**Control of band gap in ScAl2BiO6 (R3) by biaxial strain in the (0001) plane**

This section searches for the biaxial strain in the (0001) plane that gives ScAl2BiO6 (R3) a band gap of 2.886 eV, with a tolerance of 0.007 eV. All runs use PBE, as implemented in SIESTA. Calculations are available only at 0, +1, +2 and +3 %.

We start at 0 %, which gives 2.928 eV.

With the extreme setting already giving too high a value, only settings in one direction are left to test. Next is +1 %, with a result of 2.887 eV. The result lies within the tolerance, so the search stops here.